### Search among crystals of space group Pmmm that contain carbon for a given density

Among 16 crystals of space group Pmmm that contain carbon, the search is for one with a density of 12.3 g/cm³ within 0.3 g/cm³, using PET-MAD-S 1.6 calculations in UPET, one candidate at a time. Already known for all candidates, the mean atomic mass is listed below.

```
candidate,mean atomic mass (u)
Nb4P3C,60
TiVC2,31
Ta3NbC4,85
Zn3TeC,67
Sc2Cu3Ru3C2,61
TiTa5C6,85
Ta5AlC6,84
TiTa3C4,80
Ta5NbC6,89
Ta5VC6,86
Na6CS,23
HfTa3C4,96
Nb8C3N5,53
Zr2CN,52
ZrNb3C4,52
Ta3MoC4,86
```

Guiding the choice is a trend seen in earlier results for crystals of space group Pmmm that contain carbon, where a higher mean atomic mass mostly goes with a higher density. A first calculation, for Ta3NbC4, yields a density of 12.7 g/cm³. Too high. Next comes Ta5AlC6, whose mean atomic mass is lower, at 84 u, and its result is 12.8 g/cm³. Moving away from the target, the result for Ta5AlC6 goes against the rule of thumb, and the mean atomic mass is evidently not all that counts. The search goes on. Since the result is above the target, the next candidate has a lower mean atomic mass. The choice is Zn3TeC (67 u), which gives 6.4 g/cm³. With the result too low, TiTa3C4 is chosen for its higher mean atomic mass of 80 u. It yields 12.2 g/cm³. With this result, the crystal sought has been found.